This search looks for the strain along [010] under uniaxial stress that brings the volume per atom of Ca2Si (Pnma) to 27.433 Å³, with a tolerance of 0.020 Å³, using r2SCAN calculations run in VASP. The available settings for this search are -3, -2, -1 and 0 %, so the answer has to be taken from these alone.

A first calculation at 0 % gives a value of 27.640 Å³. With the value too high, the choice of the next setting follows from the fact that stretching a crystal usually gives it more volume. Accordingly, −1 % is tried next, and it yields 27.538 Å³. From a straight line through the latest two values, the target falls at roughly −2.0 %. Running the nearest setting, −2 %, gives 27.434 Å³. This is within the tolerance of the target, so the search ends here.

All runs discussed so far are summarized in the following table, listed in the sequence in which they were carried out.

| strain (%) | volume per atom (Å³) |
|---|---|
| 0 | 27.640 |
| −1 | 27.538 |
| −2 | 27.434 |